The task is to find the biaxial strain in the (110) plane at which the density of C (diamond) reaches 3.469 g/cm³, within 0.010 g/cm³. This is answered by calculations with PET-OMat-S+D3(BJ) in UPET 0.3.1. A run may be performed at each of the settings 0, +1, +2 and +3 %, but at no other setting.

Starting at +2 %, the calculation gives 3.411 g/cm³. The current value is too low. It is known that stretching a crystal usually lowers its density, so the search continues with 0 %, which yields 3.540 g/cm³. The straight line through the two most recent results meets the target at roughly +1.1 %. At +1 %, the nearest setting available, the result is 3.475 g/cm³. This lies within the tolerance of the target value, and no further runs are needed.